Among 12 crystals of space group P-3m1 that contain selenium, a crystal with a density of 6.929 g/cm³, within 0.100 g/cm³, was sought. Candidates were calculated one after another using PBE+D3(BJ) in GPAW.

The candidates and their known mean atomic mass were as follows.

| candidate | mean atomic mass (u) |
|---|---|
| MoSeS | 69 |
| Hf2VSnSe8 | 97 |
| PtSnSe2S2 | 89 |
| In2SeS2 | 75 |
| TaSeS | 97 |
| PtSeS | 102 |
| ZrHfSe4 | 98 |
| Hf2TeSe3 | 120 |
| Ti2TeSe3 | 77 |
| Zr2VSnSe8 | 82 |
| GaInTeSe | 98 |
| Ti2VSnSe8 | 75 |

Candidates were picked using a trend seen in earlier results for crystals of space group P-3m1 that contain selenium, where those with a higher mean atomic mass mostly showed a higher density.

Hf2TeSe3 was calculated first and gave 7.899 g/cm³.

The result was above the target, so the next candidate had a lower mean atomic mass. This was PtSeS (102 u), which gave 9.177 g/cm³.

Against the rule of thumb, the value for PtSeS lay further from the target, so mean atomic mass was not all that counted. More candidates followed. To bring the value down toward the target, Ti2TeSe3 was taken next for its lower mean atomic mass of 77 u. The result was 5.934 g/cm³.

A straight line through the last two results gave about 85 u for the mean atomic mass at the target. The candidate left closest to this was Zr2VSnSe8, at 82 u, and it gave 5.871 g/cm³.

The result for Zr2VSnSe8 did not follow the rule of thumb and moved away from the target. Mean atomic mass was evidently not all that mattered, and further candidates were calculated. Being too low, the value called for a crystal with a higher mean atomic mass. Hf2VSnSe8, at 97 u, was chosen and gave 6.883 g/cm³.

With a result within the tolerance around the target of 6.929 g/cm³, this crystal was taken as the match after five runs.